The workflow calculates the elastic constant C12 of 12 crystals of space group R3m, one at a time. It stops when a result lies within 3.0 GPa of 46.7 GPa. The calculations use PBE in VASP.

Earlier calculations give the volume per atom for every candidate. They are listed below.

| candidate | volume per atom (Å³) |
|---|---|
| Al5SbAs3P | 24.2 |
| BeHgS2 | 20.1 |
| Al2In3SbAs4 | 28.4 |
| Al2GaInP4 | 22.2 |
| BiSb | 34.4 |
| Bi3Sb5 | 33.9 |
| CsKICl | 45.1 |
| CsRbCl2O6 | 21.0 |
| SiPbC2 | 14.4 |
| ZrHfPb2O6 | 14.8 |
| TaMoN | 12.8 |
| Al4GaSb2As3 | 26.1 |

In earlier results for crystals of space group R3m, the volume per atom and the elastic constant C12 mostly move in opposite directions. Candidates with a larger volume per atom are therefore expected to have a lower elastic constant C12. This guides the choice. Candidate one is Bi3Sb5. It yields 23.5 GPa. The result lies below the target. The search moves to a smaller volume per atom. The next candidate is Al2In3SbAs4, with 28.4 Å³. It yields 49.5 GPa. This crystal is the one that was looked for. The search ends here.